**Matching a target effective hole mass within crystals of space group I-4m2**

Question: which of 13 crystals of space group I-4m2 reaches an effective hole mass of 1.543 mₑ, within 0.100 mₑ? I answer it one calculation at a time, with mBJ in VASP 6.6.1. The structures were relaxed beforehand with PBEsol.

Known minimum direct gaps of the candidates, from earlier calculations:

| candidate | minimum direct gap (eV) |
|---|---|
| Y2TeSe2 | 1.2 |
| AlGa2P3 | 2.6 |
| TiSi2SnO8 | 3.9 |
| ZrHfSiGeO8 | 6.1 |
| Zn2HgSe2S | 1.7 |
| Ga2BP3 | 1.4 |
| Al2InAsP2 | 2.5 |
| MgZn2Se2S | 3.4 |
| Al2GaAsP2 | 2.5 |
| YTaSi2O8 | 4.9 |
| Al2BP3 | 1.8 |
| Zn3Te2Se | 2.3 |
| Mg3ZnCd4Te8 | 2.3 |

My choice follows earlier results for crystals of space group I-4m2, in which the effective hole mass is mostly larger where the minimum direct gap is larger. I begin with Al2BP3 and get an effective hole mass of 0.405 mₑ. That is below the target. Next is MgZn2Se2S, with a larger minimum direct gap of 3.4 eV. Result: 0.548 mₑ. Too low a result was obtained, and the next candidate, YTaSi2O8, was picked for its larger minimum direct gap of 4.9 eV. Its result is 3.193 mₑ. The last two results, joined by a straight line, point to a minimum direct gap of about 4.0 eV. I pick TiSi2SnO8, at 3.9 eV, and get 2.442 mₑ. The search did not find the crystal. I expect its minimum direct gap to be between 3.4 eV and 3.9 eV, given the results so far and the rule that guided the search. No untried candidate lies in that window. The nearest was TiSi2SnO8, at 2.442 mₑ.